### The lattice parameter c of SnPBr (P3m1) as a function of pressure

For SnPBr (P3m1), the pressure is sought at which the lattice parameter c equals 6.053 Å to within 0.010 Å. The calculations employ rVV10 and were run in VASP. The available settings are limited to 0, 0.5, 1 and 2 GPa, and calculations at intermediate values are not possible.

The initial run was made at 1 GPa and produced 5.916 Å. The value obtained so far is too low. Since pressure usually shortens the lattice parameters, the next run was made at 0 GPa, which gives 6.047 Å. The result is within the tolerance, so no further runs are required.